# Reaching a target density in BaZrAl4Ge4 (P2/m) by varying the share of Ge replaced by Si

We want the share of Ge replaced by Si at which BaZrAl4Ge4 (P2/m) has a density of 4.133 g/cm³. A deviation of up to 0.060 g/cm³ is acceptable. The calculations use PBE in VASP 6.6.1. Only the settings 0, 25, 50, 75 and 100 % are open to us.

At 75 %, the first run yields 3.848 g/cm³. This value is too low. One run does not show which way to go. So a second run is made at 50 %, and it gives 4.147 g/cm³. The target was 4.133 g/cm³. This result lies within the tolerance, so we stop after two runs. To hit exactly 4.133 g/cm³, interpolation suggests a setting of about 51.2 %.